The goal is a crystal with an effective electron mass of 0.81 mₑ, within 0.04 mₑ, from among 11 crystals that contain lead. Each candidate is computed separately using PBEsol in SIESTA.

For each candidate, the minimum direct gap is already available from previous calculations.

```
candidate                  minimum direct gap (eV)
Ba2ZrPbO6 (Fm-3m)                             2.02
MgAl4PbO8 (F-43m)                             2.78
MgZn4PbS6 (R3m)                               1.32
CsPbI3 (cubic perovskite)                     1.19
Ca2TiPbO6 (P4/mmm)                            1.20
Pb2ClF3 (R3m)                                 3.85
Zn4PbTe5 (R3m)                                1.23
Ge4PbTe2Se3 (R3m)                             0.41
Ta2PbO6 (P-31m)                               3.08
Ca3PbF8 (Cmmm)                                5.02
Zn4PbS5 (R3m)                                 1.10
```

Earlier results for crystals that contain lead show that those with a larger minimum direct gap mostly have a larger effective electron mass. This guides the choice.

Starting with Ca2TiPbO6, the result is 0.19 mₑ. To raise the value, a candidate with a larger minimum direct gap is taken: Ta2PbO6, at 3.08 eV. The result is 0.82 mₑ. The target was 0.81 mₑ. This crystal meets it within the tolerance, so the search stops here.